### A target density among crystals that contain hafnium

Using VASP at the PBE level, we looked for a crystal among 12 crystals that contain hafnium whose density is 6.2 g/cm³, within 0.2 g/cm³, one calculation at a time.

For all candidates the mean atomic mass is already available:

\begin{tabular}{lr}
\hline
candidate & mean atomic mass (u) \\
\hline
ZrHf4C4O (R3m) & 86.92 \\
HfGe5N8 (F-43m) & 46.69 \\
HfVCo2Si2 (Pmc2\_1) & 67.24 \\
ZrHf3O8 (Cm) & 62.89 \\
HfTi2VO8 (P422) & 37.76 \\
CaHfAu8Sb4 (C2/m) & 162.95 \\
HfNiGe5 (P4/mmm) & 85.76 \\
ZrHfRe2Si2 (Pm) & 116.38 \\
HfVH4 (R-3m) & 38.91 \\
BaHfS3 (I4/mcm) & 82.40 \\
HfTi3Si2Ge2 (Pmm2) & 65.44 \\
Zr3HfCN3 (Amm2) & 63.27 \\
\hline
\end{tabular}

Among earlier results for crystals that contain hafnium, those with a higher mean atomic mass mostly have a higher density, which guides the choice here.

The search starts with HfNiGe5, giving 8.0 g/cm³. That is too high, so next is a crystal with a lower mean atomic mass: ZrHf3O8, at 62.89 u. It gives 7.1 g/cm³. A linear estimate from the last two points suggests a mean atomic mass near 40.02 u. The closest remaining candidate is HfVH4, at 38.91 u, giving 8.4 g/cm³. HfVH4 does not follow the rule of thumb: its result lies further from the target, so the mean atomic mass alone is not enough. We continued. Since the last value is too high, the next candidate is HfTi2VO8, with a lower mean atomic mass of 37.76 u. We obtain 6.3 g/cm³. This is the crystal sought, so the search ends here.